### Biaxial strain in the (0001) plane as a handle on the mean nearest-neighbour distance of BaSnF6 (R-3)

The task is to find the biaxial strain in the (0001) plane that brings the mean nearest-neighbour distance of BaSnF6 (R-3) to 2.0900 Å, within 0.0004 Å, using PET-OMAD-S in UPET 0.3.1. The runs available to us cover -0.75, 0, +0.75 and +1.5 %, and nothing in between.

Starting with +0.75 %, the result is 2.0876 Å.

So far the result is too low. We know that stretching a crystal usually moves its atoms apart. That points us to +1.5 %, which comes out at 2.0901 Å.

Here the result is inside the tolerance, and the search is done after two runs.

To get exactly 2.0900 Å, interpolation between the runs suggests about +1.470 %.